# Selection of a crystal from crystals of space group P-43m by its minimum optical phonon frequency

A minimum optical phonon frequency of 71.1 cm⁻¹, with a tolerance of 7.0 cm⁻¹, is to be found among 12 crystals of space group P-43m. Each candidate is calculated separately with LDA in CP2K.

Values of bulk modulus known from earlier calculations are listed below for each candidate:

```
candidate  bulk modulus (GPa)
Si5Ge3                     89
SiGe7                      76
Al4P3N                    106
Si5Sn3                     73
Cd3HgSe4                   56
Al4As3P                    78
Ge7C                       89
InB3P4                    129
SnC7                      303
In4Sb3P                    51
Zn4Te3Se                   59
TiAl3N4                   201
```

Since earlier results for crystals of space group P-43m show that a higher minimum optical phonon frequency is mostly found together with a higher bulk modulus, the candidates were chosen accordingly.

The first candidate is TiAl3N4, for which a minimum optical phonon frequency of 228.9 cm⁻¹ is obtained.

To bring the result down, Si5Sn3 was tried, having a lower bulk modulus of 73 GPa. It gives 71.6 cm⁻¹.

This crystal is thus the one that was sought, found after two runs.